### Search for the pressure that sets the volume per atom of Li4CuAsF3 (P6/mmm)

We determine, with WC calculations in SIESTA, the pressure that brings the volume per atom of Li4CuAsF3 (P6/mmm) to 12.178 Å³ within 0.070 Å³. Calculations are available only at 0, 1.5, 3 and 4.5 GPa.

The first run, at 0 GPa, gives 12.393 Å³.

It is known that pressure lowers the volume per atom. With the value so far too high, the search moves to 3 GPa, which yields 11.725 Å³.

Drawing a straight line through the last two results gives about 1.0 GPa for the target. We use 1.5 GPa, the nearest available setting, and obtain 12.041 Å³.

Between the adjacent settings 0 GPa and 1.5 GPa the result crosses 12.178 Å³, but neither run is within the tolerance. Of the two, 1.5 GPa comes closest with 12.041 Å³. Interpolating linearly, the target would be reached near 0.9 GPa.